We determine the share of S replaced by Se at which the lattice parameter a of ZnS (zinc blende) reaches 5.4938 Å to within 0.0100 Å, using PBEsol calculations performed with VASP. Calculations could be carried out only at 0, 25, 50, 75 and 100 %.

The search starts at 75 % and returns 5.5685 Å. The first value is above the target, and a single point cannot show the trend. A run at 25 % therefore follows, giving 5.4288 Å. A linear estimate from the last two runs gives about 48 %. The nearest setting that can be used is 50 %, yielding 5.4987 Å. The value thus meets the target of 5.4938 Å within the stated tolerance, and the search ends here after three runs.